The question is which of the 12 crystals of two elements reaches a basal-plane Drude plasma energy of 5.33 eV within 0.10 eV. Each candidate gets its own calculation with AM05 in VASP. Earlier calculations provide the Fermi velocity of every candidate. The table shows them.

```
candidate	mean Fermi velocity (×10⁵ m/s)
AlNi (P4/mmm)	7.123
AlRe2 (I4/mmm)	4.899
NbRh (P4/mmm)	6.174
AlAu2 (I4/mmm)	11.555
TiN (P6_3/mmc)	4.934
TiAl3 (I4/mmm)	4.635
TaMo2 (CdI2 type)	7.371
NiRu (P4/mmm)	3.703
AlP2 (P6/mmm)	12.827
CuAu (P4/mmm)	9.724
MoP (WC type)	6.396
AuPd (P4/mmm)	5.155
```

Earlier results on crystals of two elements give a trend. Where the Fermi velocity is higher, the basal-plane Drude plasma energy is mostly higher. The choice of candidate follows it.

AlAu2 goes first and gives 7.92 eV. The value is too high. So the next pick is TaMo2, whose Fermi velocity is lower, at 7.371 ×10⁵ m/s. It gives 7.55 eV. This is above the target. A candidate with a lower Fermi velocity is needed, and TiAl3 (4.635 ×10⁵ m/s) is chosen. It gives 4.36 eV. A straight line through the last two results puts the target at a Fermi velocity of about 5.467 ×10⁵ m/s. Of the candidates left, AuPd is closest, at 5.155 ×10⁵ m/s. It gives 6.79 eV. Since this exceeds the target, the search moves to a lower Fermi velocity. AlRe2 has 4.899 ×10⁵ m/s and gives 5.11 eV. The result lies below the target. Next is TiN, with a higher Fermi velocity of 4.934 ×10⁵ m/s. It gives 5.26 eV. This crystal matches the target. The search ends after six runs.